Selecting crystals of space group Amm2 by mean nearest-neighbour distance

Among 13 crystals of space group Amm2, the one sought has a mean nearest-neighbour distance of 1.99 Å, allowing 0.04 Å. Its mean nearest-neighbour distance is obtained candidate by candidate with PBE in SIESTA 5.4.2. Known values of mean atomic mass for all candidates are listed below.

\begin{tabular}{lr}
\hline
candidate & mean atomic mass (u) \\
\hline
Mg3CdF8 & 28 \\
CaZrGa2Pb2 & 114 \\
LaYRe4Si2C2 & 105 \\
ReW3O12 & 58 \\
CaTiO3 & 27 \\
Nb2CN & 53 \\
BaCaLi2Zn2 & 54 \\
SrZrGa2Pb2 & 122 \\
Sr2ZrHfO6 & 54 \\
BaZrGa2Pb2 & 130 \\
NiPt5SiGe3 & 128 \\
PbTiO3 & 61 \\
La2PdSi6 & 61 \\
\hline
\end{tabular}

For crystals of space group Amm2, earlier results show that the mean nearest-neighbour distance is mostly larger where the mean atomic mass is higher. This rule guides which candidate comes next.

For LaYRe4Si2C2, the first candidate, the calculation gives 2.23 Å. Too high a value calls for a lower mean atomic mass. The candidate PbTiO3, with 61 u, is calculated next and gives 2.01 Å. This is the crystal the search was looking for, found after two runs.